For Ga2InAs3 (Imm2), the pressure is sought at which the mean nearest-neighbour distance equals 2.4979 Å to within 0.0010 Å. The runs were made in UPET 0.3.1 with PET-OMat-S. For this question, results can be obtained at 0, 0.5, 1, 1.5 and 2 GPa only.

A first run was made at 0 GPa, giving 2.5192 Å. The value obtained so far is too high. Since pressure usually brings the atoms closer together, the next run is made with 0.5 GPa, which gives 2.5118 Å. According to a straight line through the last two points, the target lies at about 1.44 GPa. A run at the nearest setting, 1.5 GPa, yielded 2.4981 Å. The tolerance is met, so the search is ended here.